Which of 16 crystals that contain yttrium has a band gap of 0.924 eV, within 0.200 eV? To find out, the band gap was calculated for one candidate after another with PBEsol in VASP 6.6.1. The following table lists the known mean atomic mass of each candidate.

| candidate | structure | mean atomic mass (u) |
|---|---|---|
| YAl2GaN4 | I4/mmm | 33.58 |
| TbYNi4 | F-43m | 80.43 |
| Y2Ti2O7 | C2/m | 35.05 |
| Y4P2Se3 | P-6m2 | 72.72 |
| YScIn2N4 | R3m | 52.44 |
| YIn2BN4 | I4/mmm | 48.17 |
| Y3AlGa3InN8 | C222 | 45.61 |
| LuYMg6 | P4/mmm | 51.21 |
| YSc4GaN6 | P2/m | 35.21 |
| KYCu2O4 | Amm2 | 39.89 |
| YPtAs | half-Heusler | 119.64 |
| Y2Pt2SiTe | R3m | 120.61 |
| Y2ScGaN4 | R3m | 43.56 |
| NaYO2 | R-3m | 35.97 |
| GdY3Cu2O8 | Amm2 | 48.50 |
| Y3Sc4InN8 | Pmmm | 42.09 |

Previous results indicate that, for crystals that contain yttrium, those with a higher mean atomic mass tend to have a smaller band gap. I used this to select the candidates.

The calculation for YPtAs, the first candidate, gives 0.000 eV. The value is below the target, so the next candidate has a lower mean atomic mass. This is TbYNi4 (80.43 u), which gives 0.000 eV. As this is too low, a crystal with a lower mean atomic mass was needed, and YScIn2N4, at 52.44 u, gives 1.039 eV. The result is within the tolerance of the target, which means this is the crystal being looked for. The search took three runs.